Sought is the biaxial strain in the (110) plane that brings the volume per atom of AlAs (zinc blende) to 22.81 Å³, to within 0.04 Å³, as calculated with r2SCAN+D3(BJ) in VASP. Runs can be done only at -0.75, 0, +0.75 and +1.5 %.

Run one is made at 0 % and gives 22.56 Å³. So far the result is too low, and stretching a crystal usually gives it more volume. This points to +0.75 % as the next setting. It gives 22.80 Å³. This is within the tolerance, so the search ends here.